To find a density of 7.6 g/cm³ within 0.2 g/cm³ among 12 crystals of space group R-3m, we calculated the candidates one at a time with PBEsol in VASP. We already have the mean atomic mass for all candidates, as shown here:

| candidate | mean atomic mass (u) |
|---|---|
| Hf2Ti2C3N | 63 |
| CrFeRh4Ge2 | 83 |
| SrMgS2 | 44 |
| TiVSi2 | 39 |
| TiB12C2 | 13 |
| CoCu5S8 | 45 |
| CsNiCl3 | 60 |
| LuY | 132 |
| AlCuSe2 | 62 |
| Cs2HgS2O6 | 57 |
| InBiTe2 | 145 |
| CoCu4Ag | 70 |

In earlier results for crystals of space group R-3m, the ones with a higher mean atomic mass have mostly had a higher density too. We use this to pick the next candidate. A first calculation for SrMgS2 gives a density of 3.4 g/cm³. Since that is too low, we pick LuY, whose mean atomic mass is higher at 132 u. Its result is 7.6 g/cm³. This crystal is the one we were after, and the search ends.